### Searching among crystals that contain platinum for a target density

Which of these 15 crystals that contain platinum has a density of 7.1 g/cm³, within 0.4 g/cm³? To answer that, the candidates were calculated one at a time with PBEsol in CP2K 2026.2.

Before starting, we already had the mean atomic mass for all candidates, given in the following table.

| candidate | mean atomic mass (u) |
|---|---|
| La2Hg3Pt3 (Amm2) | 183.10 |
| Ti3Pt (Pm-3n) | 84.67 |
| CoPtSi2 (P2_1) | 77.55 |
| Cu2Pt3 (P-3m1) | 142.47 |
| K2PtBr4 (P4/mmm) | 84.70 |
| PtSn4 (Ccce) | 133.98 |
| PtIrW2 (Pmm2) | 188.75 |
| Al5NiCuPt2 (P3m1) | 71.92 |
| Pt3Sn (Cu3Au type) | 175.99 |
| Ti2PdPtSiGe (Pmm2) | 82.99 |
| NiPdPt2Si4 (Pm) | 83.45 |
| PtRu3 (Immm) | 124.57 |
| Ta2Al3Pt (P6_3/mmc) | 106.32 |
| CoNi2PtGe4 (Pm) | 82.74 |
| Hf3PtSi4 (Pm) | 105.36 |

Among crystals that contain platinum, a higher mean atomic mass has mostly gone with a higher density in earlier results. I used that to guide the choice.

Starting with Ti2PdPtSiGe, the calculated density is 8.1 g/cm³. Too high, so the next choice is a crystal whose mean atomic mass is lower. That is Al5NiCuPt2, at 71.92 u, and it comes out at 7.3 g/cm³. This is close enough to the target of 7.1 g/cm³, so the search ends here, after two runs.